The target is a density of 4.9 g/cm³, with a tolerance of 0.1 g/cm³. The candidates are 10 crystals that contain magnesium. The density comes from PBEsol calculations in VASP 6.6.1, one crystal at a time.

Known values of mean atomic mass for the candidates:

| candidate | mean atomic mass (u) |
|---|---|
| MgInSe2I (P2/m) | 84.8 |
| CaMg3CdO5 (Imm2) | 30.5 |
| MgHgS2 (P3m1) | 72.3 |
| MgHgTeSe (Pmm2) | 107.9 |
| MgCd2S3 (I-4m2) | 57.6 |
| MgHg (CsCl type) | 112.4 |
| MgCuS2 (C2/m) | 38.0 |
| Mg2SnS3 (Immm) | 43.9 |
| MgZn3Cd4O8 (Pm) | 49.9 |
| MgCd2AsP (P3m1) | 71.0 |

The choice is guided by earlier results for crystals that contain magnesium. In these, a higher mean atomic mass mostly comes with a higher density.

Starting with MgHgTeSe gives 5.9 g/cm³. Above the target. The search turns to MgInSe2I, whose mean atomic mass is 84.8 u, a lower value. Its result is 5.0 g/cm³. The search ends with this crystal, after two runs. Its result is within the tolerance.